At which strain along [0001] under uniaxial stress does the effective hole mass of CrSi2 (P6_422) come to 1.172 mₑ, within 0.004 mₑ? Calculations with PBE in VASP are used to answer this. Runs can be performed at -1.2, 0, +1.2 and +2.4 %, and at no other setting.

Run 1 is made at 0 % and gives 1.107 mₑ. Being too low, and with the direction not yet known from one run, the result calls for a second run at +1.2 %. This gives 1.115 mₑ. The result approached the target without reaching it. The next run, at +2.4 %, continues in that direction and gives 1.173 mₑ. The deviation from the target is within the tolerance. The search therefore ends. Between the runs, the interpolated setting for exactly 1.172 mₑ is about +2.38 %.

For reference, the runs are tabulated below in the order in which they were made.

```
strain (%)	hole mass (mₑ)
0	1.107
1.2	1.115
2.4	1.173
```